This search goes through 13 bismuth-doped crystals looking for a substitution energy of 2.842 eV, within 0.100 eV. We run PET-MAD-S 1.6 in UPET on one candidate at a time. From previous calculations we know the change in volume per atom for every candidate. Here they are:

| candidate | crystal structure | defect | change in volume (%) |
|---|---|---|---|
| NbSiAs | P4/nmm | Bi-doped, cell of 24 atoms | 2.56 |
| TaW2MoN4 | P-3m1 | Bi-doped, cell of 32 atoms | 3.48 |
| PtTeSe | P3m1 | Bi-doped, cell of 27 atoms | 1.59 |
| BaYAgTe3 | Cmcm | Bi-doped, cell of 36 atoms | 0.18 |
| SiGe3Sn2 | P3m1 | Bi-doped, cell of 36 atoms | 0.99 |
| AuPtSn4 | R-3m | Bi-doped, cell of 24 atoms | 1.15 |
| ZnCd2HgTe4 | I-4 | Bi-doped, cell of 32 atoms | 1.85 |
| Ge3TeSeS | Cm | Bi-doped, −1.5% biaxial strain in the (11-20) plane, cell of 24 atoms | 1.55 |
| HfTiNi2Sn2 | Pmn2_1 | Bi-doped, cell of 24 atoms | 0.75 |
| Ba2LiOsO6 | Fm-3m | Bi-doped, cell of 40 atoms | 2.99 |
| Zn2TeSe | P-4m2 | Bi-doped, cell of 32 atoms | 0.70 |
| BAs | zinc blende | Bi-doped, cell of 54 atoms | 1.72 |
| Pb5TeSeS3 | R3m | Bi-doped, cell of 40 atoms | −0.07 |

Among bismuth-doped crystals, a larger change in volume per atom has mostly gone with a higher substitution energy in earlier results, so that is our guide here. The search opens with Bi-doped ZnCd2HgTe4. Its substitution energy is 0.874 eV. That is too low, so we moved to a crystal with a larger change in volume per atom: Bi-doped TaW2MoN4, at 3.48 %. It gives 6.417 eV. The straight line through the last two results reaches the target at a change in volume per atom of about 2.43 %, so Bi-doped NbSiAs, with 2.56 %, is next. It comes out at 1.610 eV. Drawing a straight line through the two latest results, the target should sit at a change in volume per atom of roughly 2.80 %. Among those left, Bi-doped Ba2LiOsO6 is nearest at 2.99 %. Its result is 2.328 eV. The search ends here without a match. Going by the results so far and the rule that guided the search, the crystal we want should have a change in volume per atom between 2.99 % and 3.48 %, but none of the untried candidates falls in that range. The closest result came from Bi-doped Ba2LiOsO6, at 2.328 eV.